We seek the biaxial strain in the (001) plane at which Sc2TaNbO8 (I-4) has a mean nearest-neighbour distance of 1.937 Å, to within 0.002 Å, and determine it with MACE-MPA-0+D3(BJ) calculations in MACE. Only a discrete set of settings can be examined here, namely -3, -2, -1 and 0 %.

Starting at 0 %, we find 1.949 Å. It helps here to recall that stretching a crystal usually moves its atoms apart. The value obtained so far is too high, so the next run uses −2 %, on the side this indicates, and yields 1.934 Å. Since the target falls between the results at −2 % and 0 %, we choose −1 %, which lies between them, and obtain 1.942 Å. The available settings do not allow the target of 1.937 Å to be met within the tolerance. The two neighbouring settings −2 % and −1 % bracket it, and −2 % comes nearer, with 1.934 Å. A straight line between their results meets the target at about −1.6 %.